Using SIESTA and LDA, we look for the biaxial strain in the (001) plane at which the calculated mean nearest-neighbour distance of SiGe2Sn (P-4m2) equals 2.489 Å, allowing a deviation of 0.002 Å. For this task, the runs have been set up at -1, 0, +1 and +2 % and at no other settings.

Our first run is at 0 %, and it comes out at 2.478 Å. Our current result is too low, and we know that stretching a crystal usually moves its atoms apart. This tells us which side of the range to search, and the next run, with +1 %, gives 2.489 Å. That is close enough to the target of 2.489 Å, and the search stops after two runs.